**On the pressure required for a given mean nearest-neighbour distance of Sr2NbBiO6 (I4/m)**

Calculations with MACE-MPA-0, performed in MACE 0.3.16, are used to determine the pressure at which Sr2NbBiO6 (I4/m) attains a mean nearest-neighbour distance of 2.1444 Å, to within 0.0020 Å. The set of settings at which calculations were possible is limited to 0, 2.5, 5 and 7.5 GPa.

Calculated at 0 GPa, the value is 2.1757 Å.
The search has so far produced a value that is too high. As pressure usually brings the atoms closer together, the next run is made at 2.5 GPa, which returns 2.1641 Å.
Drawing a straight line through the two most recent results suggests about 6.7 GPa. The run is therefore made at 7.5 GPa, the nearest available setting, and yields 2.1431 Å.
The result is therefore within the tolerance, and the search concludes.

All of the calculations mentioned in the preceding paragraphs are summarised below in chronological order.

```
pressure (GPa)  mean nearest-neighbour distance (Å)
0                                            2.1757
2.5                                          2.1641
7.5                                          2.1431
```